For NiPtSiGe (P2_1/m), the strain along [010] under uniaxial stress is varied until the calculated volume per atom equals 14.131 Å³ within 0.009 Å³. All runs use AM05 in SIESTA. Only the following settings can be evaluated: -1.5, 0, +1.5 and +3 %.

At -1.5 %, the initial run gives 14.021 Å³. The value so far is too low. Since stretching a crystal usually gives it more volume, the next run uses 0 %, which gives 14.068 Å³.

A straight line through the last two runs reaches the target at about +2.0 %. The nearest available setting is +1.5 %, which gives 14.109 Å³. Drawing a straight line through the two most recent results gives an estimate of about +2.3 %. At +3 %, the nearest setting available, the value is 14.155 Å³. No setting is found. The target of 14.131 Å³ falls between the results of +1.5 % and +3 %, which are adjacent settings, and neither is within the tolerance. The result for +1.5 %, 14.109 Å³, is the closer of the two. Linear interpolation gives about +2.2 % as the setting that would meet the target.

A summary of the runs, arranged in the order in which they were made, is given in the following table.

| strain (%) | volume per atom (Å³) |
|---|---|
| -1.5 | 14.021 |
| 0 | 14.068 |
| 1.5 | 14.109 |
| 3 | 14.155 |